Which of 11 crystals that contain selenium has a density of 9.1 g/cm³, within 0.1 g/cm³? Candidates are calculated one at a time with rev-vdW-DF2 in VASP.

For all candidates the mean atomic mass is known in advance. The values are:

| candidate | structure | mean atomic mass (u) |
|---|---|---|
| Zr4Se5S3 | Cm | 71.33 |
| Zr2Te3Se | P3m1 | 107.37 |
| MoSnSeS3 | P3m1 | 64.97 |
| In3GeSbSe7 | P3m1 | 90.97 |
| W3MoSe8 | P-6m2 | 106.60 |
| Ga8Te2Se3S3 | Cm | 71.63 |
| Pt2MoSe6 | P-3m1 | 106.66 |
| TaPt2Te3Se3 | P3m1 | 132.31 |
| NbMo2Te4Se2 | P3m1 | 105.91 |
| WMoSeS3 | Pm | 75.82 |
| Zr4Se5S3 | P3m1 | 71.33 |

The choice was guided by earlier results for crystals that contain selenium, in which a higher mean atomic mass mostly comes with a higher density.

For the first candidate, WMoSeS3, the result is 6.8 g/cm³. The value is under the target. Next is Pt2MoSe6, whose mean atomic mass is higher, at 106.66 u. The result is 8.4 g/cm³. Because the result is too low, Zr2Te3Se is calculated next, as its mean atomic mass of 107.37 u is higher. It gives 6.1 g/cm³. This result for Zr2Te3Se does not follow the rule of thumb, as it is further from the target. Other factors besides mean atomic mass must matter. Because the result is too low, TaPt2Te3Se3 is calculated next, as its mean atomic mass of 132.31 u is higher. It gives 9.1 g/cm³. The search ends here, as this crystal fits the target. In total, four runs were made.